The question addressed is which of 8 crystals that contain hafnium has a minimum direct gap of 2.356 eV, within 0.100 eV. The minimum direct gap is calculated one candidate at a time with PBE in VASP. The mean nearest-neighbour distance of each candidate, as known from earlier calculations, is listed in the following table.

| candidate | structure | mean nearest-neighbour distance (Å) |
|---|---|---|
| ZrHf2TiO8 | Amm2 | 2.0044 |
| Hf2InAgO6 | I-42m | 2.1551 |
| HfSiO4 | I4_1/a | 1.7450 |
| Sr2HfSnO6 | P4/mbm | 2.1864 |
| Li6Hf2S7 | C2/c | 2.4778 |
| Zr3HfSe8 | C2/m | 2.6900 |
| ZrHfTiSiO8 | I-4m2 | 1.7941 |
| HfTiGe2O6 | P4/mmm | 2.1141 |

For crystals that contain hafnium, it is known from earlier results that a larger mean nearest-neighbour distance mostly goes with a smaller minimum direct gap. Candidates are chosen with this in mind.

A first calculation was made for Hf2InAgO6, giving 1.073 eV. The value is too low. The search moves to a smaller mean nearest-neighbour distance. For ZrHfTiSiO8, with 1.7941 Å, the result is 3.656 eV. According to a straight line through the last two results, a mean nearest-neighbour distance of about 1.9758 Å is needed. The nearest remaining candidate, ZrHf2TiO8 (2.0044 Å), gave 2.852 eV. The linear estimate based on the last two results is a mean nearest-neighbour distance of about 2.1341 Å. Since HfTiGe2O6, with 2.1141 Å, comes nearest among the remaining candidates, it was chosen, and 1.684 eV was found. The search has been concluded without a match. On the basis of the results obtained so far and the rule used to guide the search, the wanted crystal is expected to have a mean nearest-neighbour distance between 2.0044 Å and 2.1141 Å, but none of the untried candidates falls in that range. The closest result, 2.852 eV, was obtained for ZrHf2TiO8.